Using LDA in GPAW 26.7.0, we search for the pressure at which the density of ZrPtGe (half-Heusler) equals 10.67 g/cm³ to within 0.04 g/cm³. Here the choice is limited: a run can be performed at 0, 3, 6 and 12 GPa, and at no other setting.

Starting at 6 GPa, we obtain 10.95 g/cm³. So far the result is too high. Physics tells us that pressure raises the density, and following that hint we move to 0 GPa, where the value comes out at 10.59 g/cm³.

Because the target sits between the results at 0 GPa and 6 GPa, we next try 3 GPa, between those settings, and find 10.78 g/cm³. The search ends without a setting that hits the target. The results for the neighbouring settings 0 GPa and 3 GPa bracket 10.67 g/cm³, but neither lies within the tolerance. Interpolating linearly between them, the target would be reached at about 1.3 GPa, while the closest actual result is that of 0 GPa, 10.59 g/cm³.